## Fe3Ni2 (P4/mmm): choice of biaxial strain in the (001) plane for a target in-plane stress

For Fe3Ni2 (P4/mmm), the biaxial strain in the (001) plane is varied until the in-plane stress comes within 0.500 GPa of 2.213 GPa. All runs use PET-OMat-S in UPET. No setting other than -2.4, -1.2, +1.2 and +2.4 % is open for a run.

Starting at -2.4 % gives a value of -5.037 GPa. A value that is too low calls for a change of setting. It is known that more stretching needs more tensile stress. This points to -1.2 %. With -1.2 %, the value is -2.927 GPa. The next setting comes from a straight line through the last two runs, which gives about +1.7 %. The nearest available choice is +1.2 %. The run there gives 2.351 GPa. This is within the tolerance of the target. The search ends.